Worked exercise: using GFN1-xTB in tblite, determine the strain along [001] under uniaxial stress for which the transverse strain of TiN (rock salt) equals 0.316 % to within 0.060 %. Only the settings -2, -1, +1 and +2 % can be computed. Intermediate values are not available.

The first run, at −2 %, gives 0.644 %.

Our value is too high at this stage. Since a crystal that is stretched in one direction usually shrinks across it, the next setting to try is +1 %, and it gives −0.306 %.

Drawing a straight line through the two most recent results, we expect the target near −1.0 %. We therefore run at −1 %, the closest setting to hand, and obtain 0.317 %.

This is within the tolerance, so the search stops here.

The runs described above are listed in the table below, in the order in which they were carried out.

| strain (%) | transverse strain (%) |
|---|---|
| −2 | 0.644 |
| 1 | −0.306 |
| −1 | 0.317 |